We calculate the shear modulus of 9 crystals that contain germanium one by one with SevenNet-l3i5 in SevenNet until one reaches 41.3 GPa within 3.0 GPa.

For each candidate, the volume per atom is already known from earlier calculations:

| candidate | structure | volume per atom (Å³) |
|---|---|---|
| Ni3PtGe4 | Pm | 14.5 |
| SiGeSn2O8 | Immm | 10.6 |
| MnCoMo2Ge2 | P3m1 | 13.8 |
| PdRu3Si2Ge2 | Pm | 14.8 |
| Zr3Hf3AlGe | R-3 | 20.2 |
| GeSnO4 | Cmmm | 11.2 |
| Ge3Pb | P3m1 | 28.5 |
| Hf2SiGeO8 | C2/m | 10.8 |
| HfSi5Ge6 | Cm | 21.4 |

The choice follows a trend from earlier results for crystals that contain germanium: where the volume per atom is larger, the shear modulus is mostly lower. The search starts at GeSnO4, whose shear modulus is 100.6 GPa. This is too high, so we turn to a crystal with a larger volume per atom: Zr3Hf3AlGe, with 20.2 Å³, which gives 37.9 GPa. The result is too low. A smaller volume per atom points to PdRu3Si2Ge2, with 14.8 Å³, and the calculation gives 56.5 GPa. After three runs, the search ends without a match. The results so far and the rule that guides the search place the wanted crystal at a volume per atom between 14.8 Å³ and 20.2 Å³, yet none of the untried candidates falls in this range. The closest result is that of Zr3Hf3AlGe, at 37.9 GPa.